Which biaxial strain in the (0001) plane gives GeBi2Te4 (R-3m) a volume per atom of 33.33 Å³, to within 0.05 Å³? We find out by calculating with rVV10 in the unnamed code. We can only run calculations at -3, -2, -1 and 0 %, so those are the settings we have to work with.

We begin with 0 %, which gives 33.91 Å³. Right now we are too high. Here the physics helps: stretching a crystal usually gives it more volume. That points us to −2 %, which gives 33.31 Å³. The run at −2 % gives 33.31 Å³, and that meets the target.